Target: a Young's modulus of 301.1 GPa, within 10.0 GPa, among 13 crystals that contain boron. Candidates are computed in turn with PET-OMAD-S in UPET 0.3.1. Each candidate's mean nearest-neighbour distance, taken from earlier calculations:

```
candidate          mean nearest-neighbour distance (Å)
InB5Sb5As (Cm)                                   2.252
GaAg2BSe4 (I-4)                                  2.250
Ge2B13 (R-3m)                                    1.799
InBN2 (I-42d)                                    1.748
Ti3AlB (Pm-3m)                                   2.293
AlIn4BAs6 (P3m1)                                 2.467
In4B2AsP5 (Cm)                                   2.180
TaNbB2 (P4/mmm)                                  2.288
BSi2Sb (I-42d)                                   2.173
V6BC3 (Amm2)                                     2.018
B5P3N2 (Imm2)                                    1.710
KBC7 (Amm2)                                      1.607
Y6GaPbB2 (P4/mmm)                                2.674
```

Among crystals that contain boron, those whose mean nearest-neighbour distance is larger have mostly shown a lower Young's modulus in earlier results. The search uses this as a guide.

The search starts with Y6GaPbB2, which gives 108.0 GPa. To go up, the next choice is GaAg2BSe4, whose mean nearest-neighbour distance of 2.250 Å is smaller. It gives 47.6 GPa. Moving away from the target, GaAg2BSe4 shows that mean nearest-neighbour distance is not the only factor. The search goes on. Since the result falls short of the target, the next candidate is chosen with a smaller mean nearest-neighbour distance. This is B5P3N2, with a mean nearest-neighbour distance of 1.710 Å, and its calculation yields 429.0 GPa. Linear estimate: a mean nearest-neighbour distance of about 1.891 Å. Nearest remaining candidate Ge2B13 (1.799 Å), result 218.0 GPa. The linear estimate from the last two results is a mean nearest-neighbour distance of about 1.764 Å. The closest remaining candidate is InBN2, at 1.748 Å: 305.9 GPa. That matches the target of 301.1 GPa, so this is the crystal sought, found after five runs.